We search 8 films with (0001) faces for one whose work function equals 3.768 eV within 0.040 eV. Each candidate requires a calculation with PBEsol, carried out in Quantum ESPRESSO 7.5. The table below lists the mean nearest-neighbour distance of every candidate, taken from earlier calculations.

| candidate | crystal structure | film | mean nearest-neighbour distance (Å) |
|---|---|---|---|
| TiAg(0001) | – | 9 Å, Ag at the surface | 2.7806 |
| Zr(0001) | – | 13 Å, Zr at the surface | 3.0496 |
| Ru(0001) | – | 13 Å, Ru at the surface | 2.5822 |
| Mg(0001) | hcp | 12.8 Å | 3.1788 |
| TaGe2(0001) | P6_222 | 13.5 Å | 2.6077 |
| GaMo6Sn(0001) | – | 9 Å, Ga at the surface | 2.6457 |
| In2Pt3(0001) | P6_3/mmc | 20.6 Å | 2.7244 |
| CuAu2(0001) | P-3m1 | 13.3 Å | 2.6443 |

The choice is guided by earlier results for films with (0001) faces, which show that those with a larger mean nearest-neighbour distance mostly have a smaller work function. For CuAu2(0001), taken first, the result is 4.983 eV. The value is above the target, which points to a larger mean nearest-neighbour distance. Accordingly, Mg(0001) (mean nearest-neighbour distance 3.1788 Å) is calculated and gives 3.749 eV. Since this is within the tolerance, this crystal is the one that was looked for.